## Finding the pressure that gives TiC (rock salt) the wanted maximum zone-centre phonon frequency without LO shift

Task: find the pressure at which the maximum zone-centre phonon frequency without LO shift of TiC (rock salt) reaches 544.0 cm⁻¹, within 2.0 cm⁻¹. We answer this with r2SCAN calculations in GPAW 26.7.0. Only the settings 0, 3, 6 and 9 GPa can be used for the runs.

First we calculate at 0 GPa. This gives 511.1 cm⁻¹. The first run used the setting at one end of the range, and its value is too low. Only settings on one side are left. The next run uses 3 GPa. It gives 522.1 cm⁻¹. A straight line through the last two points crosses the target near 9.0 GPa. The closest setting we can run is 9 GPa. It gives 542.7 cm⁻¹. That meets the target of 544.0 cm⁻¹. No more runs are needed.